At which pressure does TlReS4 (I4_1/amd) reach a volume per atom of 31.53 Å³, within 0.20 Å³? We determine this by PBE calculations with VASP 6.6.1. In this protocol, the allowed settings are fixed to 0, 1, 2 and 3 GPa. Intermediate settings cannot be run.

At 1 GPa, the first calculation gives 29.63 Å³.

Known from physics: pressure lowers the volume per atom. With the current value too low, the search moves to 0 GPa and obtains 31.53 Å³. This lies within the tolerance around the target of 31.53 Å³, so the search ends after two runs.